Which of the crystals that contain silicon has the wanted effective hole mass

Among 9 crystals that contain silicon, which has an effective hole mass of 1.4 mₑ? We accept a deviation of 0.1 mₑ. The effective hole mass comes from PBEsol calculations in the unnamed code, one candidate at a time.

The band gap of every candidate is known from earlier calculations. The table lists them.

| candidate | band gap (eV) |
|---|---|
| Si2N2O (Cmc2_1) | 4.94 |
| ZnCu2SiSeS3 (Cm) | 1.01 |
| SiO2 (rutile) | 5.35 |
| Zr3HfSi4C8 (Cm) | 0.52 |
| CdSiO3 (Imm2) | 1.63 |
| Mg2SiGeO6 (R3) | 4.66 |
| MgZnSiS4 (Imma) | 0.38 |
| MgSiN2 (Pna2_1) | 4.04 |
| SiGe (P2_1/m) | 0.40 |

For crystals that contain silicon, earlier results show that a larger band gap mostly goes with a larger effective hole mass. This guides the choice. Starting with MgZnSiS4, we obtain 1.0 mₑ. That is too low. So we take a crystal with a larger band gap: CdSiO3, at 1.63 eV. It gives 0.8 mₑ. The result for CdSiO3 went the wrong way. The band gap does not fully control the result. The search continues. Since the value is too low, the next candidate has a larger band gap. That is MgSiN2, with 4.04 eV. Its result is 1.4 mₑ. This is the crystal we looked for.